**Adjusting pressure to reach a given mean nearest-neighbour distance in KGeAsCl2 (P-6m2)**

This search finds the pressure for which KGeAsCl2 (P-6m2) reaches a mean nearest-neighbour distance of 2.5890 Å, with a tolerance of 0.0050 Å. Runs use PBE in CP2K 2026.2. Calculations can be set up at 0, 1.5, 3 and 4.5 GPa and at no other settings.

The search begins at 0 GPa, with a result of 2.6966 Å.

The value is too high. Since pressure usually brings the atoms closer together, the next run uses 1.5 GPa, which gives 2.6532 Å.

The trend is correct but the target is not reached. At 4.5 GPa: 2.5914 Å.

The result lies within the tolerance, and no further runs are needed.